From a set of 14 films that contain beryllium, a crystal with a minimum direct gap of 2.375 eV, within 0.100 eV, is to be found by successive r2SCAN calculations with the unnamed plane-wave code. For each candidate, the mean nearest-neighbour distance obtained in earlier calculations is summarised in the table below.

```
candidate          crystal structure                     film  mean nearest-neighbour distance (Å)
BeSnP2(110)                        –   10 Å, P at the surface                               2.2360
MgZnBeP2(11-20)                    –   8 Å, Be at the surface                               2.2742
Zn4BeTe2Se3(100)                Imm2                    6.1 Å                               2.4071
BeAg2SnS4(100)                   I-4                   14.1 Å                               2.2307
Zn2BeTeSe2(11-20)               P3m1                    6.0 Å                               2.3236
Zn2BeSe2S(11-20)                P3m1                    5.7 Å                               2.2401
Be4CdSe2S3(11-20)                R3m                    3.6 Å                               2.0775
BeSnSb2(110)                   I-42d                   10.7 Å                               2.5348
Na2Be2O3(001)                 P2_1/c                    7.4 Å                               1.7700
BeSnAs2(110)                   I-42d                   11.9 Å                               2.3365
BeCdSn2P4(100)                   I-4                   11.3 Å                               2.3231
Be3CdSeS3(11-20)                 R3m                    9.0 Å                               2.1549
Be5Sn5As4P6(110)                   –  10 Å, As at the surface                               2.2524
ZnBe3Te2S2(11-20)                R3m                    5.8 Å                               2.2024
```

In previous results for films that contain beryllium, the mean nearest-neighbour distance and the minimum direct gap tend to move in opposite directions, so a larger mean nearest-neighbour distance is taken to indicate a smaller minimum direct gap when candidates are selected. Calculation of the first candidate, Na2Be2O3(001), gives 3.701 eV. The value exceeds the target, so a candidate with a larger mean nearest-neighbour distance is chosen. For Be4CdSe2S3(11-20) (2.0775 Å), 3.626 eV is obtained. Since this result is too high, a crystal with a larger mean nearest-neighbour distance is selected next: MgZnBeP2(11-20), with 2.2742 Å, which gives 1.742 eV. From a straight line through the two most recent results, a mean nearest-neighbour distance of about 2.2081 Å is expected to meet the target. ZnBe3Te2S2(11-20) (2.2024 Å) comes closest among those left and gives 1.981 eV. A straight line through the last two results places the target at a mean nearest-neighbour distance of about 2.0840 Å. Of the remaining candidates, Be3CdSeS3(11-20) (2.1549 Å) lies closest and gives 2.428 eV. This crystal is therefore the one sought, and the search was ended after five runs.